Aim of this series: the biaxial strain in the (10-10) plane giving MgCdSe2 (R3m) a mean nearest-neighbour distance of 2.589 Å within 0.001 Å, found from runs with PET-MAD-S 1.6 in UPET. Runs were possible only at -1, -0.5, 0, +0.5 and +1 %.

Run 1 was made at 0 % and gave 2.595 Å. So far the result was too high. It is known that stretching a crystal usually moves its atoms apart. On that basis -1 % was chosen next. It gave 2.584 Å.

Fitting a straight line to the last two runs gave about -0.55 %. The closest setting on hand, -0.5 %, was run next and gave 2.590 Å. The result lay within the tolerance, so the search stopped there.